Using VASP with rev-vdW-DF2, runs at several settings were made to find the strain along [001] under uniaxial stress at which the mean nearest-neighbour distance of WMo3Te8 (Pmm2) is 2.7323 Å, within 0.0001 Å. Only the settings -2, -1, 0, +1 and +2 % were available for the runs.

The first run, at 0 %, gives 2.7321 Å.
Physics gives a clear hint here: stretching a crystal usually moves its atoms apart. With the value too low, the next setting to try was +1 %, and it produced 2.7327 Å.
Neither 0 % nor +1 % meets the tolerance, although the target of 2.7323 Å lies between their results and the two settings are neighbours. The closest result is 2.7321 Å, from 0 %. Drawing a straight line between both results gives about +0.3 % for the target.